From 10 crystals of three elements, a crystal with a bulk modulus of 241.1 GPa, within 7.0 GPa, is to be found. Candidates are calculated singly with SevenNet-l3i5 in SevenNet. From previous calculations, the mean nearest-neighbour distance is available for each candidate. These values are given below.

```json
[
  {"candidate": "Mo3AsP2", "structure": "R32", "mean nearest-neighbour distance (Å)": 2.478},
  {"candidate": "Co6Si5Ge", "structure": "Pmm2", "mean nearest-neighbour distance (Å)": 2.328},
  {"candidate": "Al4SbAs3", "structure": "Amm2", "mean nearest-neighbour distance (Å)": 2.524},
  {"candidate": "Ga2SbAs", "structure": "P3m1", "mean nearest-neighbour distance (Å)": 2.540},
  {"candidate": "Mn2FeSn", "structure": "Ama2", "mean nearest-neighbour distance (Å)": 2.503},
  {"candidate": "CrCoB2", "structure": "Pmn2_1", "mean nearest-neighbour distance (Å)": 1.963},
  {"candidate": "Si2SnC3", "structure": "P3m1", "mean nearest-neighbour distance (Å)": 1.815},
  {"candidate": "Si4SnC5", "structure": "R3m", "mean nearest-neighbour distance (Å)": 1.913},
  {"candidate": "NiPdGe", "structure": "P-62m", "mean nearest-neighbour distance (Å)": 2.457},
  {"candidate": "Hf3CN2", "structure": "Immm", "mean nearest-neighbour distance (Å)": 2.270}
]
```

The choice is guided by a trend seen in earlier results for crystals of three elements: as the mean nearest-neighbour distance rises, the bulk modulus mostly falls. The first candidate is Co6Si5Ge, with a bulk modulus of 173.2 GPa. Too low. A smaller mean nearest-neighbour distance is chosen next, that of CrCoB2 (1.963 Å), which yields 249.3 GPa. Too high. A larger mean nearest-neighbour distance is chosen next, that of Hf3CN2 (2.270 Å), which yields 240.4 GPa. This matches 241.1 GPa within the tolerance, so the search is concluded with this crystal.